We want to find the biaxial strain in the (111) plane at which the reflectance at 589 nm of Nb3Si (Pm-3n) reaches 57.60 %, within 0.05 %. To answer this, we run r2SCAN calculations in VASP 6.6.1. We are restricted here to a fixed set of settings, namely -2.4, -1.2, 0, +1.2 and +2.4 %.

We start with -1.2 % and obtain 57.14 %. The value is below the target. With only one run we cannot yet tell the direction, so we try -2.4 % next, which gives 56.80 %. A linear estimate from the last two runs points to about +0.4 %. The nearest setting we can use is 0 %, and it gives 57.50 %. The last step went the right way but not far enough, so we go further, to +1.2 %. This gives 57.63 %. The result is within the tolerance of the target value, so no further runs are needed. In total the search took four runs. To hit 57.60 % exactly, interpolation between the runs suggests a setting of about +0.92 %.